To identify a crystal with a formation energy of −0.9053 eV/atom (tolerance 0.0300 eV/atom) among 13 crystals that contain gallium, PET-OMat-S+D3(BJ) calculations were run in UPET for one candidate at a time.

The table below gives the mean nearest-neighbour distance for each candidate, as obtained in previous calculations.

```
candidate    structure  mean nearest-neighbour distance (Å)
GaAl3As4          Amm2                               2.4545
Sc2Al2GaSb5         Cc                               2.6932
GaInTe2          P-3m1                               2.7014
AlGa4InN6           R3                               1.9429
Ga2InP3           C222                               2.3968
GaInSeS             Cm                               2.4458
Ga4SbAs5           I-4                               2.5030
Ga3InSe4            Pm                               2.4953
Al3Ga3As5P        P3m1                               2.4315
GaTlTeSe         P-6m2                               2.6956
AlGa2N3           P3m1                               1.9221
YAlGa2N4           I-4                               1.9700
Ga2InSe3            Cm                               2.5198
```

The choice was guided by earlier results for crystals that contain gallium, in which a larger mean nearest-neighbour distance mostly went with a higher formation energy. The initial candidate, AlGa4InN6, gave a formation energy of −0.6571 eV/atom. The result was too high, so a crystal with a smaller mean nearest-neighbour distance was chosen next: AlGa2N3, with a mean nearest-neighbour distance of 1.9221 Å. It gave −0.9243 eV/atom. This crystal was therefore the one sought, and the search ended.